**Screening crystals that contain silver for a target shear modulus**

The task is to find, among 9 crystals that contain silver, a crystal with a shear modulus of 47 GPa to within 1 GPa. Each candidate is calculated in turn with SOGGA in VASP 6.6.1.

For each candidate, the volume per atom has already been calculated, and these values are collected in the following table.

| candidate | structure | volume per atom (Å³) |
|---|---|---|
| CaMgGaAgSe4 | I-4 | 26.83 |
| Mg2GaAgSe4 | I-42m | 24.97 |
| NaGa2AgSe4 | I-4 | 25.05 |
| GaAgSe2 | I-42d | 23.99 |
| InAgTeSe | I2_12_12_1 | 29.68 |
| InAgSe2 | I-42d | 26.98 |
| CuAgSi4P6 | Cm | 18.20 |
| AgSi2P3 | Cm | 18.89 |
| AgInTe2 | I-42d | 32.58 |

For crystals that contain silver, earlier results indicate that the shear modulus is mostly lower where the volume per atom is larger, and the search made use of this.

The search starts with InAgSe2, for which the shear modulus is 14 GPa. Since the result lies below the target, we turn to a crystal with a smaller volume per atom, namely CuAgSi4P6 (18.20 Å³), which yields 47 GPa. That places it within the tolerance, and the search concludes after two runs.